## A target density of states near the Fermi level among crystals that contain vanadium

Task: find, among 12 crystals that contain vanadium, a crystal whose density of states near the Fermi level is 0.31 states/eV per atom (tolerance 0.02 states/eV per atom). Method: HSE06, program: unnamed code, one candidate per run.

From earlier calculations, the mean nearest-neighbour distance of every candidate is known. The values are:

\begin{tabular}{lrr}
\hline
candidate & structure & mean nearest-neighbour distance (Å) \\
\hline
NbVMo2 & P4/mmm & 2.71 \\
V2Sn & I4/mmm & 2.61 \\
NbVN2 & P3m1 & 1.88 \\
V7Ir & I4/mmm & 2.53 \\
VMo3N4 & P-3m1 & 2.12 \\
V6CN2 & P-31m & 1.97 \\
ZrVW2N2 & Amm2 & 2.00 \\
TaVGe & I4/mmm & 2.54 \\
VCu3 & Pmmn & 2.51 \\
V2Pd & P4/nmm & 2.56 \\
VCo & CsCl type & 2.52 \\
Zr3VC4 & Cmmm & 2.23 \\
\hline
\end{tabular}

Earlier results for crystals that contain vanadium show that those with a larger mean nearest-neighbour distance mostly have a higher density of states near the Fermi level. This guides the choice of the next candidate.

1. NbVN2 is calculated first and gives 0.20 states/eV per atom.
2. Too low. Next is a crystal with a larger mean nearest-neighbour distance, namely VMo3N4 (2.12 Å), which gives 0.30 states/eV per atom.

The tolerance is met, and the search ends with this crystal.